The question was at which pressure the maximum zone-centre phonon frequency without LO shift of PdO (P4_2/mmc) came to 601.25 cm⁻¹, within 3.00 cm⁻¹. This was answered by PBE calculations in GPAW 26.7.0. Runs were possible only at 0, 5, 10 and 15 GPa.

Started at 5 GPa. Result: 583.47 cm⁻¹.

Since the value was too low and one run gave no direction, the next run was placed at 10 GPa. Result: 601.94 cm⁻¹.

The run at 10 GPa gave 601.94 cm⁻¹, which met the target of 601.25 cm⁻¹. This took two runs.

By interpolation between the runs, the setting for exactly 601.25 cm⁻¹ was about 9.81 GPa.